Which pressure gives ZnSn2O3 (Cmm2) the wanted density

Calculations with r2SCAN+D3(BJ) in VASP 6.6.1 serve to determine the pressure at which ZnSn2O3 (Cmm2) reaches a density of 5.7 g/cm³, within 0.1 g/cm³. Calculations can be carried out only at the following settings: 0, 3, 6 and 9 GPa.

At 9 GPa, the first run gives 6.9 g/cm³.

It is known that pressure raises the density. With the current value too high, the search moves to 3 GPa, and the run returns 6.2 g/cm³.

A straight line through the last two runs reaches the target at about −1.3 GPa. The nearest available setting is 0 GPa, which gives 5.7 g/cm³.

This is within the tolerance of the target, and the search ends.